The aim is a bulk modulus of 114.4 GPa for ScS (rock salt), within 2.0 GPa, by changing the pressure. Each setting was calculated with PET-OMAD-S, using UPET. Keep in mind that we can only run the calculations at 0, 2.5, 5 and 7.5 GPa, so the answer has to be one of those settings.

Starting at 0 GPa, the value is 105.0 GPa. Starting at an extreme setting has a useful consequence here: the value was too low, so every remaining candidate lies on the same side. The next run used 2.5 GPa and returned 114.3 GPa. That is close enough to 114.4 GPa, so no further runs were needed.